# Choosing the biaxial strain in the (001) plane that gives TiCo (CsCl type) a wanted volume per atom

This search concerns TiCo (CsCl type) and its volume per atom. The target is 12.40 Å³, with a tolerance of 0.02 Å³. The setting to vary is the biaxial strain in the (001) plane, and the runs use MEAM in LAMMPS. Runs can be carried out at -1.5, -0.75, 0, +0.75 and +1.5 % and at no other settings.

We begin with a run at +0.75 %. This gives 12.59 Å³.

At this point the value is too high. The relevant fact is that stretching a crystal usually gives it more volume. This points to 0 % as the next setting. The run gives 12.47 Å³.

A straight line through the last two runs reaches the target at about -0.44 %. The nearest available setting is -0.75 %. It gives 12.36 Å³.

The search ends without a match. The target 12.40 Å³ falls between the results of the neighbouring settings -0.75 % and 0 %. Neither lies within the tolerance. The best of the two is -0.75 %, at 12.36 Å³. Interpolating linearly, the target would be reached near -0.48 %.